The question here is which pressure brings the density of H4CSN2 (Pnma) to 1.826 g/cm³, within 0.020 g/cm³. We answer it with r2SCAN+D3(BJ) calculations in the unnamed code. The possible settings are 0, 2, 4, 6 and 8 GPa. Runs at other values are not an option.

We start at 0 GPa and get 1.512 g/cm³.

With the current value too low, we can use a simple physical fact. Pressure raises the density. Following this, the search moves to 2 GPa and obtains 1.699 g/cm³.

The last two runs, joined by a straight line, reach the target at roughly 3.4 GPa. So the next run is at 4 GPa, the nearest setting available, giving 1.821 g/cm³.

This is close enough to the target of 1.826 g/cm³, and the search stops.